**Picking a crystal by its estimated Vickers hardness from among crystals that contain antimony**

Which of 9 crystals that contain antimony has an estimated Vickers hardness of 11.3 GPa, within 0.3 GPa? I calculated the estimated Vickers hardness with LDA in GPAW, one candidate at a time. Earlier calculations already give the volume per atom of each candidate, and I have collected them in the table below.

\begin{tabular}{lrr}
\hline
candidate & structure & volume per atom (Å³) \\
\hline
GaB2SbAs2 & P3m1 & 17.583 \\
Ga4SbAs2P & P-42m & 22.987 \\
In4SbP3 & P-43m & 26.580 \\
AlGaIn2Sb4 & Pmm2 & 30.441 \\
GaB2SbAs2 & I-4m2 & 17.488 \\
GaIn3Sb4 & P-43m & 31.734 \\
In4SbP3 & I-42m & 26.566 \\
AlGaSbP & Pmm2 & 23.772 \\
AlGa2SbP2 & I-4m2 & 22.379 \\
\hline
\end{tabular}

In earlier results for crystals that contain antimony, a larger volume per atom is mostly paired with a lower estimated Vickers hardness. I used that pattern to decide which candidate to try.

First up is AlGa2SbP2, with an estimated Vickers hardness of 6.4 GPa. The value is too low, so the next candidate has a smaller volume per atom: GaB2SbAs2 (I-4m2), at 17.488 Å³, giving 11.4 GPa. That value is what I was looking for, so the search ends with this crystal.